To find the pressure that brings the lattice parameter b of BaTi2PbO6 (Amm2) to 5.59 Å within 0.01 Å, a series of r2SCAN calculations was run in VASP. Calculations are, however, available only at 0, 5, 10 and 20 GPa, so the answer must be drawn from these settings alone.

Starting at 0 GPa, one obtains 5.66 Å.
Because pressure usually shortens the lattice parameters, a value that is too high indicates which side of the range to explore. The next run, at 10 GPa, yields 5.53 Å.
Drawing a straight line through the two most recent results, one expects the target at roughly 5.4 GPa. At 5 GPa, the nearest available setting, the value is 5.59 Å.
This falls within the tolerance, and the search concludes after three runs.